## Choice of the share of Ca replaced by Sr for a prescribed band gap of Ca4Al6O13 (I-43m)

For Ca4Al6O13 (I-43m), the share of Ca replaced by Sr required for a band gap of 5.725 eV within 0.030 eV is located by successive PBE0@PBE runs in GPAW 26.7.0. All structures had been relaxed with PBEsol prior to these calculations. Calculations are available only at the following settings: 0, 25, 50, 75 and 100 %.

The search starts at 75 %, giving 5.830 eV. Too high. To determine the trend, a second run is made at 50 %, yielding 5.935 eV.

The change was in the wrong direction. Reversing to 100 % gives 5.726 eV. The target is met at 100 % with 5.726 eV, after three runs in total.